The aim was to identify the biaxial strain in the (0001) plane at which Zr2AlN (P6_3/mmc) has a strain normal to the plane of 1.160 %, within 0.200 %. To this end, PET-MAD-S 1.6 calculations were carried out with UPET 0.3.1. No runs are possible at settings other than -2, -1, +1 and +2 %.

A value of 1.488 % resulted from the initial run at -2 %.

The value obtained so far was too high. Since a crystal that is stretched in a plane usually gets thinner across it, the search moved to +1 %, which gave -0.556 %.

As the results at -2 % and +1 % enclose the target, the next calculation was carried out at -1 %, which gave 0.605 %.

No setting was found that meets the tolerance. The results for -2 % and -1 %, two neighbouring settings, lie on either side of 1.160 %. With 1.488 %, -2 % comes closest. Interpolating linearly between the two results gives an estimate of about -1.6 %.

The following table collects every run described in this section, in the sequence in which it was carried out.

\begin{tabular}{lr}
\hline
strain (\%) & normal strain (\%) \\
\hline
-2 & 1.488 \\
1 & -0.556 \\
-1 & 0.605 \\
\hline
\end{tabular}